# Finding the pressure that gives CsCaBr3 (cubic perovskite) a desired mean nearest-neighbour distance

For CsCaBr3 (cubic perovskite), the pressure is sought at which its mean nearest-neighbour distance comes to 2.9410 Å, within 0.0100 Å, by means of CHGNet 0.3.0 calculations performed with the chgnet package. Calculations are available only at 0, 1.5, 3 and 6 GPa, so the answer can be given only in terms of these settings.

The search begins at 0 GPa, where the calculation yields 3.1278 Å.

The present value is too high. Given that pressure usually brings the atoms closer together, the appropriate step is towards 3 GPa, and the run at that setting returned 3.0080 Å.

Drawing a straight line through the two most recent runs places the target at roughly 4.7 GPa, so the next run is made at the nearest available setting, 6 GPa, and gives 2.9362 Å.

No further calculation is required, as this result already lies within the tolerance.

For reference, the table that follows lists every run discussed so far, arranged in the sequence in which it was performed.

| pressure (GPa) | mean nearest-neighbour distance (Å) |
|---|---|
| 0 | 3.1278 |
| 3 | 3.0080 |
| 6 | 2.9362 |